The aim is a crystal among 8 crystals that contain oxygen whose effective hole mass is 0.886 mₑ, within 0.050 mₑ. The effective hole mass is obtained with PBE in GPAW 26.7.0 for one candidate after another. Geometries were taken from a prior relaxation with r2SCAN.

The following values of band gap come from earlier calculations on the candidates.

| candidate | band gap (eV) |
|---|---|
| SrZrAl2O6 (P4/mmm) | 1.764 |
| LiBrO3 (R3m) | 3.821 |
| ZrTiGe2O6 (I4mm) | 1.589 |
| SrCaTi2O6 (Amm2) | 2.142 |
| Si3CO8 (P3) | 6.338 |
| ScTaO4 (Cmmm) | 2.624 |
| LuYSi2O7 (C2) | 4.862 |
| LaTaPb2O6 (C2/m) | 1.946 |

For crystals that contain oxygen, earlier results link the band gap to the effective hole mass: where the band gap is larger, the effective hole mass is mostly larger. The choice of candidates follows this.

The first candidate is SrCaTi2O6, with an effective hole mass of 1.256 mₑ. This is too high, so a crystal with a smaller band gap is next: ZrTiGe2O6, at 1.589 eV. It gives 0.683 mₑ. A straight line through the last two results puts the target at a band gap of about 1.785 eV. SrZrAl2O6 comes nearest among those left, at 1.764 eV, and gives 0.797 mₑ. The result falls short of the target. LaTaPb2O6, whose band gap is larger at 1.946 eV, follows and gives 0.877 mₑ. This crystal satisfies the target, and no further candidates are needed.